**Finding the pressure at which Pt (fcc) reaches a target density**

Here the pressure is varied until the density of Pt (fcc) comes to 21.42 g/cm³, allowing 0.04 g/cm³ either way. Each run is a PBE calculation in CP2K. Of all the settings one might want, only 0, 2.5, 5 and 10 GPa can actually be computed.

Starting at 0 GPa, the calculation gives 20.65 g/cm³.

The value so far is too low. Since pressure raises the density, the next setting to try is 2.5 GPa, which gives 20.85 g/cm³.

From a straight line through the two most recent results, the target should be at about 9.6 GPa. The run at 10 GPa, as close as possible to that, gives 21.41 g/cm³.

That is within tolerance of the target, so the search stops here.